The aim is a density of 4.8 g/cm³ (within 0.1 g/cm³) among 12 crystals of space group Pm that contain nitrogen. PBEsol calculations in the unnamed code treat one candidate at a time. The mean atomic mass of each candidate is already known and listed below.

| candidate | mean atomic mass (u) |
|---|---|
| Si3GeSn2N8 | 36 |
| Ta3Al3N8 | 53 |
| MgGa2SnN4 | 42 |
| Ti3Nb2Cr3N8 | 37 |
| AlGaBN3 | 25 |
| Ga2In2AsN3 | 61 |
| Al2Ga4P3N3 | 39 |
| Nb2CN | 53 |
| Si2SnN4 | 33 |
| ZrHfSi4N8 | 35 |
| Ge2SiN4 | 33 |
| Ga2In2As3N | 76 |

Within crystals of space group Pm that contain nitrogen, previous results link a higher mean atomic mass mostly to a higher density. The next candidate is chosen with this in mind. The calculation for Ga2In2AsN3 comes first and returns 6.4 g/cm³. Next is MgGa2SnN4, whose mean atomic mass of 42 u is lower. Its result is 5.6 g/cm³. Since the value is too high, Si2SnN4 is tried next, having a lower mean atomic mass of 33 u. It yields 4.6 g/cm³. Next comes ZrHfSi4N8, whose mean atomic mass of 35 u is closest to the linear estimate of 35 u. Its result is 4.8 g/cm³. With this, the crystal sought is found after four runs.